The question: which of 10 crystals that contain tellurium has a band gap of 1.176 eV, within 0.030 eV? The band gap is calculated with PBE+D3 in CP2K 2026.2, one candidate at a time. The following table lists the formation energy of the candidates. All values come from earlier calculations.

| candidate | formation energy (eV/atom) |
|---|---|
| ZnPbTe2 (P3m1) | −0.37 |
| CdHg2Te3 (I-4m2) | −0.31 |
| MgCdTeSe (I2_12_12_1) | −0.79 |
| Cd3TeSeS (P3m1) | −0.54 |
| Bi3SbTe3Se2S (Cm) | −0.26 |
| Cd5Hg2TeS6 (R3m) | −0.51 |
| LiSbTe2 (R-3m) | −0.47 |
| Te3Se5 (Pm-3m) | 0.09 |
| Zn2Cd2Te3S (Cm) | −0.57 |
| LiIn2AgTe4 (I-4) | −0.55 |

We know something from earlier results. In crystals that contain tellurium, the band gap is mostly smaller when the formation energy is higher. The search uses this.

1. The search begins with CdHg2Te3, which gives 0.000 eV.
2. Too low. The next choice is MgCdTeSe, whose formation energy is lower, at −0.79 eV/atom. Its result is 1.159 eV.

This is the crystal we wanted. No further candidates are needed.